# Searching crystals of space group Fm-3m for a specified density

Among 9 crystals of space group Fm-3m, one with a density of 5.7 g/cm³ to within 0.2 g/cm³ is sought. Candidates are calculated one after another, using PBE in Quantum ESPRESSO. The following table lists the mean atomic mass, already known, for each candidate.

```
candidate,mean atomic mass (u)
Ba2InReO6,67.2
Mg2ScTaO6,37.1
K2NbSbO6,38.9
Ba3WO6,69.2
Cs2NaInCl6,61.6
CoPb2TeO6,69.7
K2ReCl6,53.0
Ba2ZrHfO6,64.0
Sr2CuWO6,51.9
```

Within crystals of space group Fm-3m, earlier results associate a higher mean atomic mass mostly with a higher density, which guides the choice.

1. The search begins with CoPb2TeO6, which gives 8.7 g/cm³.
2. Since the value exceeds the target, the search moves to a lower mean atomic mass and takes Sr2CuWO6 (51.9 u). Its result is 6.7 g/cm³.
3. This is above the target, so a crystal with a lower mean atomic mass is taken next: K2NbSbO6, with a mean atomic mass of 38.9 u. It gives 5.0 g/cm³.

With a target of 5.7 g/cm³, the search yields no match after three runs. The results and the guiding rule indicate a mean atomic mass between 38.9 u and 51.9 u for the wanted crystal, but the untried candidates all lie outside this interval. The result nearest to it was that of K2NbSbO6, 5.0 g/cm³.